Among 13 crystals of space group C2/m, a crystal with a Fermi velocity of 2.95 ×10⁵ m/s, within 0.30 ×10⁵ m/s, is sought. Candidates are calculated one after the other with PBEsol in VASP 6.6.1.

The following table lists the mean nearest-neighbour distance of the candidates, taken from earlier calculations.

\begin{tabular}{lr}
\hline
candidate & mean nearest-neighbour distance (Å) \\
\hline
NbRe2Mo & 2.7096 \\
RhRu & 2.6442 \\
AlGaSbAs & 2.7282 \\
MnFeCo2 & 2.4136 \\
TiMo & 2.5834 \\
MgIn2 & 3.1744 \\
ZnNiS2 & 2.2220 \\
NiPd & 2.5098 \\
CoSi & 2.3050 \\
CoNi2Cu & 2.4480 \\
Al2CuRh & 2.5583 \\
CoCu & 2.4089 \\
FeNi3 & 2.4576 \\
\hline
\end{tabular}

Earlier results for crystals of space group C2/m show that those with a larger mean nearest-neighbour distance mostly have a higher Fermi velocity. This trend is used to guide the choice of candidates. A first calculation was made for TiMo, giving 3.55 ×10⁵ m/s. That is too high, so the next candidate should have a smaller mean nearest-neighbour distance: Al2CuRh, with a mean nearest-neighbour distance of 2.5583 Å. It gives 7.00 ×10⁵ m/s. With Al2CuRh, the result moved in the wrong direction, contrary to the rule of thumb. The mean nearest-neighbour distance alone is evidently not decisive, and the search was carried on. Since the result was too high, ZnNiS2 was chosen next for its smaller mean nearest-neighbour distance of 2.2220 Å. A value of 3.05 ×10⁵ m/s was obtained. The result matches the target, 2.95 ×10⁵ m/s, and this crystal is accepted. The search is completed after three runs.